This section looks for the pressure that brings the lattice thermal conductivity at 300 K of CdAs2O6 (P-31m) to 10.68 W/(m K) within 0.20 W/(m K). Each run is a PET-OMat-S calculation in UPET. Calculations are limited to this set: 0, 1.5, 3 and 6 GPa.

The first run, at 0 GPa, gives 8.80 W/(m K). The first run used the setting at one end of the range, and its result was too low. That leaves only the settings on one side, so the next run uses 1.5 GPa, which gives 9.71 W/(m K). The linear estimate from the last two runs is about 3.1 GPa. At 3 GPa, the nearest available setting, we get 10.67 W/(m K). That falls within the tolerance, so the search is finished.